Tuning the density of states near the Fermi level of Ni6Si5Ge (Pm) by share of Ni replaced by Pt

For Ni6Si5Ge (Pm), the density of states near the Fermi level depends on the share of Ni replaced by Pt. This search finds the share of Ni replaced by Pt that gives a density of states near the Fermi level of 0.24 states/eV per atom, within 0.01 states/eV per atom. The calculations are done with PBE in SIESTA. The available settings are limited to 0, 33.3, 66.7, 83.3 and 100 %.

The first run is at 66.7 %. It gives 0.26 states/eV per atom. The first value exceeds the target. To find the direction, a second run is made at 100 %. Its result is 0.20 states/eV per atom. The linear estimate through the two latest points is 78 %. Rounded to an available setting, this is 83.3 %. The calculation there gives 0.24 states/eV per atom. The target of 0.24 states/eV per atom is reached within the tolerance. The search stops after three runs.